Question: at which share of Hf replaced by Sn does the volume per atom of HfO2 (P4_2/nmc) reach 11.2 Å³, within 0.1 Å³? Calculations with PET-OMat-S in UPET 0.3.1 are used to answer it. The settings at which a run can be performed are 0, 25, 50, 75 and 100 %, and no intermediate values are available.

At 50 %, the first calculation yields 11.6 Å³. Too high. A second run at 25 % is needed to see which way the value moves. It gives 11.4 Å³. The previous step went the right way but fell short. At 0 %, further along, the result is 11.2 Å³. The result matches 11.2 Å³ within the tolerance. The search ends here.